At which strain along [0001] under uniaxial stress does the volume per atom of GeSb2Te3Se (R3m) come to 28.402 Å³, within 0.020 Å³? I settle this with PET-MAD-S 1.6 calculations in UPET 0.3.1. I can run the calculations only at the following settings: -2.4, -1.2, 0, +1.2 and +2.4 %.

My first calculation is at 0 %, with a result of 28.487 Å³.

So far the value is too high. It is known that stretching a crystal usually gives it more volume. I therefore choose -1.2 % as the next setting and obtain 28.404 Å³. This is close enough to 28.402 Å³, so no further run is needed.